Calculations with PBEsol, run in FLEUR, are used here to find the biaxial strain in the (0001) plane that brings the minimum direct gap of BAs (wurtzite) to 1.791 eV within 0.050 eV. The structures themselves come from an earlier relaxation with PBE. Not every setting is open to calculation. Runs can be carried out at -2, -1, 0, +1 and +2 % only.

The first run, at −1 %, gives 2.245 eV. That is too high, and one run does not show which way to go, so a second run is made at 0 %. It gives 2.005 eV. A straight line through the last two runs reaches the target at about +0.9 %. The nearest available setting is +1 %, which gives 1.770 eV. Close enough: the search is complete.

Laid out in order, the runs described above look like this.

```
strain (%)  minimum direct gap (eV)
−1                            2.245
0                             2.005
1                             1.770
```